### The density across crystals of space group C2/m that contain arsenic and a match to the target

Here is how I searched 11 crystals of space group C2/m that contain arsenic for a density of 7.860 g/cm³, to within 0.100 g/cm³. Each candidate was calculated separately with SevenNet-l3i5 in SevenNet 0.13.0. The mean atomic mass is already known for every candidate, and I list it below.

```
candidate,mean atomic mass (u)
BiAs,141.95
SbAs,98.34
Y4AsClO4,53.00
SrLaPd4As4,95.19
CrAsP,52.63
CsSrFe4As4,74.36
VZn2AsO7,33.51
NbAs2,80.92
Zr6As5C,77.83
BaNi2As2,80.91
KSrFe4As4,64.98
```

From what we already know about crystals of space group C2/m that contain arsenic, a higher density usually comes with a higher mean atomic mass. That guided the next pick. I began with CsSrFe4As4 and found a density of 6.179 g/cm³. Too low. Next I took SbAs, whose mean atomic mass is higher (98.34 u), and got 5.897 g/cm³. SbAs went the wrong way, contrary to what I expected from its mean atomic mass. So mean atomic mass is only part of the picture, and I continued. As the last result was too low, the search moved to a higher mean atomic mass and took BiAs (141.95 u), giving 7.790 g/cm³. So this one fits, and I did not need to look further.